# Finding the biaxial strain in the (110) plane that sets the density of YInF6 (P4/mmm)

The target is a density of 3.38 g/cm³ for YInF6 (P4/mmm), with a tolerance of 0.01 g/cm³. The biaxial strain in the (110) plane is varied, and each setting is calculated with r2SCAN in the unnamed plane-wave code. Only the values -1.5, -0.75, 0, +0.75 and +1.5 % can be sampled in the calculations.

At 0 %, the first run gives 3.44 g/cm³. The value so far is too high. We know that stretching a crystal usually lowers its density. The next run therefore used +1.5 %. It gave 3.39 g/cm³. This meets the target of 3.38 g/cm³ within the tolerance. The search ends.